Among 9 crystals that contain aluminium, the aim is to find one with a maximum zone-centre phonon frequency without LO shift of 747 cm⁻¹, within 20 cm⁻¹. The maximum zone-centre phonon frequency without LO shift is calculated with MACE-MPA-0+D3(BJ) in MACE 0.3.16, one candidate at a time.

The mean atomic mass of each candidate needs no new calculation. It is given in the table below.

| candidate | mean atomic mass (u) |
|---|---|
| YTiAl2O6 (I-42m) | 29 |
| Al2CdTe4 (spinel) | 97 |
| YScAlN3 (Imm2) | 34 |
| YAlN2 (P-4m2) | 36 |
| YAlO3 (R3m) | 33 |
| AlGa2SbAs2 (Imm2) | 73 |
| AlInP2 (P-4m2) | 51 |
| YScAl2O6 (Imm2) | 28 |
| Al3SbAs2 (Pm) | 59 |

In crystals that contain aluminium, the maximum zone-centre phonon frequency without LO shift and the mean atomic mass have mostly varied in opposite directions in earlier results. The search relies on this tendency when choosing candidates.

First, AlInP2 is examined. Its maximum zone-centre phonon frequency without LO shift is 411 cm⁻¹.

The target lies above this value. The next crystal should have a lower mean atomic mass, and YTiAl2O6, at 29 u, is chosen. Its result is 834 cm⁻¹.

Fitting a straight line through the last two results points to a mean atomic mass of about 34 u. YScAlN3 is the closest candidate left, at 34 u, and gives 608 cm⁻¹.

A linear estimate from the last two results places the target near a mean atomic mass of 31 u. The closest remaining candidate is YAlO3, at 33 u. Its result is 737 cm⁻¹.

This is the crystal that was looked for. No further candidate needs to be examined.